Target: a density of 7.876 g/cm³, within 0.300 g/cm³, among 14 crystals with the rock-salt structure. Candidates are calculated one at a time with HF in VASP.

The table lists the mean atomic mass of each candidate, known beforehand.

| candidate | mean atomic mass (u) |
|---|---|
| BaS | 84.7 |
| CaO | 28.0 |
| NaCl | 29.2 |
| KBr | 59.5 |
| PbS | 119.6 |
| HfC | 95.3 |
| CdSe | 95.7 |
| KCl | 37.3 |
| LiCl | 21.2 |
| MnO | 35.5 |
| CdO | 64.2 |
| CdS | 72.2 |
| InPd | 110.6 |
| MgO | 20.2 |

Guide for the choice: in earlier results on crystals with the rock-salt structure, those with a higher mean atomic mass mostly had a higher density. MnO is calculated first: 5.099 g/cm³. That is too low. Next comes a crystal with a higher mean atomic mass: CdO, at 64.2 u. It gives 7.974 g/cm³. This crystal matches the target of 7.876 g/cm³. The search ends after two runs.